**Candidate search by volume per atom across crystals that contain nickel**

Using Quantum ESPRESSO with PBEsol, 11 crystals that contain nickel are screened one at a time for a volume per atom of 10.04 Å³, within 0.20 Å³.

Listed below is the mean atomic mass of each candidate, known in advance.

| candidate | mean atomic mass (u) |
|---|---|
| NiPdPtRu (Pmmm) | 115 |
| NiAgPI (R3m) | 81 |
| NiRuGe2 (Pmc2_1) | 76 |
| Co2Ni6Si3Ge (P3m1) | 52 |
| AlNi2O4 (spinel) | 30 |
| Zn2Co3Ni3C2 (R-3m) | 51 |
| Al4NiPt2Ru (Cmmm) | 82 |
| NiMoGe (I4mm) | 76 |
| CoNi6PtSi8 (Pm) | 52 |
| FeNiB (Ima2) | 42 |
| V2MnNi (P4/mmm) | 54 |

Guided by earlier results for crystals that contain nickel, where a higher mean atomic mass mostly came with a larger volume per atom, the search picks candidates accordingly.

NiAgPI was calculated first and gives 19.94 Å³.

Next, AlNi2O4, picked for its lower mean atomic mass of 30 u because the last value was too high. It returns 9.35 Å³.

On a linear estimate, the target corresponds to a mean atomic mass of about 33 u. Running FeNiB, the closest remaining candidate at 42 u, gives 8.64 Å³.

Contrary to the trend, FeNiB moves the result away from the target. The search proceeds with mean atomic mass as a rough guide only. Since the result falls short, Co2Ni6Si3Ge is chosen for its higher mean atomic mass of 52 u. Result: 10.72 Å³.

Linear estimate from the last two results: a mean atomic mass of about 49 u. The closest candidate left is Zn2Co3Ni3C2, at 51 u, which yields 10.11 Å³.

The crystal meets the requirement, so no further candidates are checked. Total: five runs.